Let's find which biaxial strain in the (001) plane brings the mean nearest-neighbour distance of BiSCl (Pnma) to 2.7152 Å, within 0.0005 Å. The calculations use r2SCAN+D3(BJ) in VASP. Runs exist for -1, -0.5, 0, +0.5 and +1 %. Those are the only settings we can pick from.

At 0 %, the first calculation comes out at 2.7118 Å.

The result is too low. To find out which direction helps, we make a second run at -0.5 %, which comes out at 2.7140 Å.

A straight line through the last two results hits the target at roughly -0.77 %. The nearest setting to that is -1 %, which gives 2.7166 Å.

Here we run out of settings. The target, 2.7152 Å, falls between the results for -1 % and -0.5 %, which sit next to each other in the list, yet both miss the tolerance. The nearest is -0.5 % with 2.7140 Å, and a linear estimate between them puts the target at roughly -0.73 %.